For ScAlInN3 (P3m1), the aim is a volume per atom of 10.92 Å³, within 0.01 Å³, by adjusting the strain along [0001] under uniaxial stress. Each run is calculated with PBEsol in VASP. Calculations are available only at 0, +1, +2 and +3 %.

The first run, at 0 %, gives 10.71 Å³.

The result is too low, and because stretching a crystal usually gives it more volume, the search moves to +2 %, where the value is 10.85 Å³.

Drawn through the last two runs, a straight line meets the target at about +3.0 %. The next run is at +3 %, the nearest setting, and gives 10.92 Å³.

This falls within the tolerance, which concludes the search.